Among 10 crystals that contain lead, we looked for one with a minimum direct gap of 2.1 eV, allowing 0.1 eV, and evaluated the candidates one by one with PBE in VASP. For each candidate the volume per atom is already known from earlier calculations:

\begin{tabular}{lrr}
\hline
candidate & structure & volume per atom (Å³) \\
\hline
Zn3Hg3Pb2S8 & P3m1 & 26.112 \\
CaNb2Pb3O9 & P-3m1 & 15.258 \\
La2SiPbO6 & I4/m & 13.829 \\
LuTaPb2O6 & R3 & 15.720 \\
MgSnPb4Te6 & P-3m1 & 33.527 \\
ZrTi2Pb3O9 & Pm & 14.373 \\
PbBPF10 & P-62m & 14.266 \\
ZrSnPb2O6 & Amm2 & 14.684 \\
BaHf2PbO6 & Amm2 & 14.666 \\
PbSbPO6 & P312 & 13.384 \\
\hline
\end{tabular}

For crystals that contain lead, earlier results show a smaller minimum direct gap mostly where the volume per atom is larger, so this trend guides the search.

The search began with BaHf2PbO6, with a result of 3.9 eV. Since the result is too high, we chose Zn3Hg3Pb2S8, whose volume per atom is larger at 26.112 Å³, and obtained 0.2 eV. This is too low, so we turned to a crystal with a smaller volume per atom: LuTaPb2O6, whose volume per atom is 15.720 Å³, gives 1.8 eV. Too low, so a smaller volume per atom was needed next. ZrSnPb2O6, with a volume per atom of 14.684 Å³, yields 2.1 eV. The result falls within the tolerance, so this is the crystal the search was looking for.